### Search for a wanted volume per atom among crystals of space group P-4m2

Out of 10 crystals of space group P-4m2, one with a volume per atom of 14.251 Å³ is wanted, within 0.700 Å³. The volume per atom of each candidate is calculated separately, with MACE-MPA-0+D3(BJ) in MACE.

For each candidate, the mean atomic mass is already known and is given in the following table.

```
candidate    mean atomic mass (u)
ZnCdSe2                     83.93
Hf3TiSe8                   101.26
AlInAs2                     72.91
CaZnO2                      34.36
InAlSb2                     96.33
Zr3GeO8                     39.52
Hf3TiS8                     69.98
LaTaO4                      63.98
InAgS2                      71.70
GaIn3Sb2As2                100.94
```

Among crystals of space group P-4m2, a higher mean atomic mass has mostly gone together with a larger volume per atom in earlier results, and the search uses this to choose the next candidate.

First, GaIn3Sb2As2 is calculated, giving 30.205 Å³.

Since the value is too high, the next choice is Zr3GeO8, with a lower mean atomic mass of 39.52 u. The result is 11.236 Å³.

The result is below the target. We therefore move to a crystal with a higher mean atomic mass, namely LaTaO4 (63.98 u), which gives 12.354 Å³.

Since the value is too low, the next choice is InAgS2, with a higher mean atomic mass of 71.70 u. The result is 24.288 Å³.

A linear estimate puts the target at a mean atomic mass of about 65.21 u. Of the remaining crystals, Hf3TiS8 comes closest with 69.98 u, and its calculation gives 19.322 Å³.

After five runs, the search ends without a match. The results so far, together with the rule that guided the search, place the wanted crystal at a mean atomic mass between 63.98 u and 69.98 u. None of the remaining candidates falls in that range. The closest result was that of LaTaO4, at 12.354 Å³.